Goal: the share of Se replaced by Te where AlCuSeS (P-4)'s formation energy comes to −0.864 eV/atom, within 0.010 eV/atom. Calculations are done with r2SCAN in GPAW 26.7.0. The choice of setting is limited to 0, 25, 50, 75 and 100 %.

The first run is at 25 %. It gives −0.808 eV/atom.

The value is above the target. The direction is not yet known. A second run at 0 % gives −0.865 eV/atom. The value lies within the tolerance, so we stop.